**Choosing from crystals of space group Amm2 on the basis of volume per atom**

Candidates are drawn from 9 crystals of space group Amm2, and for each in turn the volume per atom is calculated with MACE-MPA-0 in MACE. The aim is a value of 9.4 Å³, within 0.6 Å³.

The candidates and their known mean atomic masses are listed here.

\begin{tabular}{lr}
\hline
candidate & mean atomic mass (u) \\
\hline
Al2In2AsP3 & 56.43 \\
Eu2Rh4Si3As & 87.47 \\
Mg2Pb4TeSe4S & 112.75 \\
Li2NbVO6 & 25.37 \\
MgCdSn2S4 & 62.80 \\
La2AuPdSi4 & 86.69 \\
Ni2Cu3AgSn2 & 81.66 \\
TaVIn2O8 & 49.13 \\
GaInB2N4 & 32.77 \\
\hline
\end{tabular}

Earlier results for crystals of space group Amm2 show that those with a higher mean atomic mass mostly have a larger volume per atom. This guides the choice of candidate. The search begins with Mg2Pb4TeSe4S, which gives 28.2 Å³. The value lies above the target, so GaInB2N4, whose mean atomic mass of 32.77 u is lower, is calculated next, giving 9.4 Å³. That result is within the tolerance, and this crystal is therefore the one sought.